Finding the pressure that gives In7Cu2Ag2Au (P2) a chosen mean nearest-neighbour distance

This record follows a search for the pressure that brings the mean nearest-neighbour distance of In7Cu2Ag2Au (P2) to 2.7554 Å, within 0.0030 Å. All runs used r2SCAN in VASP 6.6.1. Results can be looked up for the settings 0, 2, 4 and 6 GPa, but not for any intermediate setting.

The first run, at 0 GPa, gives 2.8005 Å.

Given that the value is too high and that pressure usually brings the atoms closer together, the appropriate next setting is 2 GPa. It yields 2.7750 Å.

A linear estimate from the last two runs puts the target near 3.5 GPa. We use the closest available setting, 4 GPa, and get 2.7533 Å.

The result lies within the tolerance, and no further runs are needed.